The search concerns 16 crystals that contain magnesium, of which one with a band gap of 1.24 eV (within 0.10 eV) is wanted. Each band gap is calculated separately with LDA in VASP. All calculations were performed on structures relaxed with r2SCAN.

Known values of the mean atomic mass are given for all candidates in the following table.

```
candidate           mean atomic mass (u)
Mg2AlAgS4 (I-42m)                   39.0
MgSb2O6 (P4_2/mnm)                  40.4
Mg3Sn (P6_3/mmc)                    47.9
Mg3SeS2 (Cmcm)                      36.0
MgSnO3 (R-3)                        38.2
MgCdPb2N4 (I-4)                     75.9
MgSiP2 (I-42d)                      28.6
MgBiSbO6 (P4_2nm)                   50.1
Mg2TaAlO6 (Fm-3m)                   35.3
MgH2 (Pnma)                          8.8
Mg6SeS5 (P-62m)                     32.1
K3Mg2CdF9 (P-3m1)                   30.0
MgBe2As2 (P-3m1)                    38.4
K4MgAsP (R3m)                       40.9
MgH2 (Pbcn)                          8.8
Mg2GeSnAs2P2 (C2)                   56.5
```

Earlier results for crystals that contain magnesium show that a higher mean atomic mass mostly goes with a smaller band gap. This is used to guide the choice.

1. The search starts with MgBe2As2, giving 0.32 eV.
2. Too low a value is obtained, so the search moves to a lower mean atomic mass. For MgSiP2, with 28.6 u, the result is 1.21 eV.

The target value of 1.24 eV is reached with this crystal, after two runs in total.